Sought is the biaxial strain in its plane at which BiSb3Te6 (single layer) has a film height of 7.40 Å, within 0.01 Å. Calculations with PBE in VASP are used. Only 0, +1, +2 and +3 % are supported as settings for new runs.

At 0 %, a value of 7.47 Å is obtained. A result above the target was obtained at the very first setting, which lay at one end of the range. Only one direction was therefore left open, and +1 % was run next, giving 7.40 Å. Since the target is reached within the tolerance, the search is complete.